For Al3In (I4/mmm), I searched for the biaxial strain in the (001) plane that sets its Fermi velocity to 13.22 ×10⁵ m/s, within 0.05 ×10⁵ m/s, using RPBE in VASP 6.6.1. The settings available to me were limited to -1, 0, +1 and +2 %.

At 0 %, the result is 13.90 ×10⁵ m/s. Too high, but a single run does not show which way the value moves. A second run at +2 % gives 13.21 ×10⁵ m/s. That is close enough to the target of 13.22 ×10⁵ m/s, so the search ends after two runs. Between the runs, an interpolation puts the exact value of 13.22 ×10⁵ m/s at roughly +1.97 %.